For 11 crystals of four elements, the question is which one reaches a longitudinal speed of sound of 7.315 km/s within 0.200 km/s. One candidate after another is calculated with PET-OMat-S, using UPET.

The table below gives the mean atomic mass of each candidate, which is available in advance.

```
candidate             mean atomic mass (u)
CoNi3Cu8Ag4 (P3m1)                      73
Cd2Hg3Te4Se (Cm)                       142
TaAlMoC (P6_3mc)                        79
Sn2Pb2Te3Se (I4/mmm)                   139
Al3CoNiIr (P4mm)                        65
Nb3V2CN4 (R-3m)                         45
Fe3Co3Ni5Pt (Pm)                        69
ScAlFe2O6 (R3)                          28
YSc3In4N8 (P3m1)                        50
CdCu2PbTe4 (I-42m)                     120
GaBPN (Pmn2_1)                          31
```

Previous results show a trend within crystals of four elements: a higher mean atomic mass mostly goes with a lower longitudinal speed of sound. The search uses this to choose.

1. The search starts with CdCu2PbTe4, whose longitudinal speed of sound is found to be 3.087 km/s.
2. A lower mean atomic mass is needed after this low result, and GaBPN, at 31 u, is calculated next, giving 8.379 km/s.
3. Joining the last two results by a straight line gives a mean atomic mass of roughly 49 u for the target. With a mean atomic mass of 50 u, YSc3In4N8 is the closest of those left, and its result is 5.795 km/s.
4. A straight line through the last two results places the target at a mean atomic mass of about 39 u. Of the remaining candidates, Nb3V2CN4 comes closest (45 u), and it gives 7.423 km/s.

This crystal is therefore the one sought, and the search ends.